At which thickness of a film with (110) faces does the density of states near the Fermi level of AlWAs (I4mm) come to 0.596 states/eV per atom, to within 0.007 states/eV per atom? Calculations with PBEsol in GPAW are used to find out. Calculations are available only at the following settings: 4.6, 7, 9.3 and 11.6 Å.

A first calculation at 4.6 Å yields 0.893 states/eV per atom.

Because the first run was made at an end setting and gave a value above the target, the search can continue on one side only. The next run uses 7 Å and gives 0.713 states/eV per atom.

The result moved toward the target without reaching it, so the setting is taken further to 9.3 Å, giving 0.617 states/eV per atom.

The change was in the right direction but too small. A run further on, at 11.6 Å, yields 0.599 states/eV per atom.

At 11.6 Å, the value of 0.599 states/eV per atom meets the target. No further runs are needed.